Calculations with PBEsol in VASP were run on one candidate at a time to find which of 10 crystals of space group P3m1 that contain arsenic had an elastic constant C11 of 265.6 GPa, within 6.0 GPa. Earlier calculations had already given mean nearest-neighbour distance for every candidate. These values are listed below.

```
candidate     mean nearest-neighbour distance (Å)
B3BiSbAs                                   2.1759
Ga4In2Sb3As3                               2.5402
AlGa2As3                                   2.4524
Ga5InAs6                                   2.4703
B2SbAs                                     2.1208
MgZn2AsP                                   2.5130
Mg2AsCl                                    2.5323
MgCd2AsP                                   2.6874
Al3Bi2As                                   2.6019
MgHg2AsP                                   2.6995
```

The choice was guided by earlier results for crystals of space group P3m1 that contain arsenic: in most of them, a larger mean nearest-neighbour distance came with a lower elastic constant C11.

The first calculation, for Ga5InAs6, gave 119.4 GPa. To bring the value up toward the target, B2SbAs was taken next for its smaller mean nearest-neighbour distance of 2.1208 Å. The result was 267.6 GPa. This crystal was accepted as the one sought, which ended the search.